Selecting from crystals that contain palladium by minimum optical phonon frequency

The question here is which of 12 crystals that contain palladium has a minimum optical phonon frequency of 33.4 cm⁻¹, within 4.0 cm⁻¹. The minimum optical phonon frequency is calculated for one candidate at a time with PET-OMat-S in UPET. For each candidate, the volume per atom is known from previous calculations. The values are as follows.

| candidate | volume per atom (Å³) |
|---|---|
| Co3Pd2 (R-3m) | 12.9 |
| CoPdSi (P-62m) | 12.7 |
| ZrHfPd6 (P4/mmm) | 16.2 |
| FeCo3Ni3Pd (P4mm) | 11.5 |
| CoNiPd (P3m1) | 12.5 |
| Co2PdPt3Si3 (Amm2) | 13.8 |
| NiAuPd2 (P3m1) | 15.0 |
| TiNi2PdSi4 (Pm) | 13.9 |
| CoNiPdPt (Pm) | 13.3 |
| MnFeNiPd (Pmm2) | 13.1 |
| NiPd2Sn (P4/mmm) | 15.4 |
| In2Ni3Pd (P-6m2) | 16.6 |

Earlier results for crystals that contain palladium indicate that a larger volume per atom mostly goes with a lower minimum optical phonon frequency, and the workflow uses this to choose among the candidates. The search starts with MnFeNiPd, and the calculation gives 133.1 cm⁻¹. Since the result lies above the target, a crystal with a larger volume per atom is taken next: In2Ni3Pd, at 16.6 Å³, which gives 35.4 cm⁻¹. Since the result lies within the tolerance around the target of 33.4 cm⁻¹, this crystal is the one sought, and the search is complete.